Which of 11 crystals that contain tellurium has a formation energy of -1.257 eV/atom, within 0.040 eV/atom? The formation energy is calculated with PBE+D3(BJ) in the unnamed code, one candidate at a time.

Earlier calculations supply the volume per atom for all candidates, which are listed here.

| candidate | volume per atom (Å³) |
|---|---|
| SnTeS (R3m) | 25.6 |
| Hf2TeS3 (P3m1) | 23.0 |
| HfTe2 (CdI2 type) | 28.7 |
| AlGa2In9Te3Se9 (P31m) | 29.8 |
| TiTeS (P-6m2) | 21.4 |
| W2TeSe3 (P-3m1) | 20.9 |
| Ga4Te2SeS (P3m1) | 26.4 |
| Hf3Sn3Te4Se2S6 (P3) | 25.5 |
| Cr2SiGeTe6 (R3) | 26.5 |
| Ti4TeSeS6 (Pm) | 20.0 |
| ZrTiTeSe3 (Pm) | 23.6 |

For crystals that contain tellurium, earlier results show that the formation energy is mostly higher when the volume per atom is larger, so the next candidate is chosen with that in mind.

The search starts with ZrTiTeSe3, which gives -1.102 eV/atom. That lies above the target. Choosing a smaller volume per atom leads to Hf2TeS3, at 23.0 Å³, which gives -1.278 eV/atom. This crystal meets the target within the tolerance, which ends the search.